Target: a band gap of 2.83 eV, within 0.10 eV, among 11 crystals of three elements. Candidates are calculated sequentially with HSE06@PBE in GPAW. The crystal structures were relaxed beforehand with PBE.

Below, the candidates are listed together with their mean atomic mass, which is known beforehand.

| candidate | structure | mean atomic mass (u) |
|---|---|---|
| MgSnO3 | C2/m | 38.20 |
| YAlO3 | cubic perovskite | 32.78 |
| ZnSnO2 | Pm | 54.02 |
| K3NbO8 | I-42m | 28.18 |
| InAlN2 | Pm | 42.45 |
| Ag2SO4 | Fddd | 44.54 |
| WMoO6 | P4/n | 46.97 |
| Na3LiF4 | Pm-3m | 18.99 |
| In2BrCl | P4/mmm | 86.25 |
| Ga4AsP3 | Cm | 55.84 |
| Cs6Br4O | R-3c | 103.01 |

The choice of candidate is guided by earlier results for crystals of three elements: in these, the mean atomic mass and band gap mostly move in opposite directions, so a higher mean atomic mass points to a smaller band gap. The first candidate is ZnSnO2, with a calculated band gap of 1.62 eV. Too low. The next choice is MgSnO3, whose mean atomic mass of 38.20 u is lower, and it yields 3.59 eV. From the last two results, a linear estimate places the target at about 44.30 u in mean atomic mass. Among those left, Ag2SO4 is nearest, with 44.54 u, and returns 2.85 eV. That matches the target within the tolerance, and the search stops.